The aim is to find, among 12 crystals of space group R-3m, one with a Debye temperature of 233.26 K, within 10.00 K. Candidates are calculated one by one with MACE-MPA-0 in MACE. Each candidate's mean atomic mass, known beforehand, is given below.

```
candidate	mean atomic mass (u)
Mg4InSb	55.6
Mg2ZnCdSe4	67.8
MgZn3Sn2O8	41.8
Zr4HfSe10	88.9
Zr2Hf2SnO10	54.5
Cu3Rh	73.4
Zr2Hf2GeO10	51.5
PdPt3	172.9
ZrNbO4	41.4
Mg3ZnSi2O8	23.0
Co3Ge2Se2	68.6
Mn2GaCo4Si	55.4
```

For crystals of space group R-3m, earlier results link a higher mean atomic mass to a lower Debye temperature in most cases, which helps pick the next candidate. First: Zr4HfSe10. Result: 295.05 K. The result exceeds the target, so a crystal with a higher mean atomic mass follows. PdPt3, with 172.9 u, gives 234.70 K. This crystal meets the target of 233.26 K, and the search ends after two runs.